Aim: find the share of Ti replaced by Zr at which the lattice parameter a of Ti3VC2N2 (R-3m) reaches 5.415 Å, within 0.020 Å. Calculations with PBE in VASP 6.6.1 answer this. Calculations can be done at 0, 33.3, 50, 83.3 and 100 % and at no other setting.

Run 1 is at 100 %. It gives 5.566 Å.

The first run used a setting at one end of the range. Its value was too high. Only settings on one side remain. The next run uses 83.3 %. It gives 5.509 Å.

From the last two runs, a straight line puts the target at about 56 %. At 50 %, the closest setting, the run gives 5.401 Å.

At 50 %, the result is 5.401 Å. The target is met after three runs.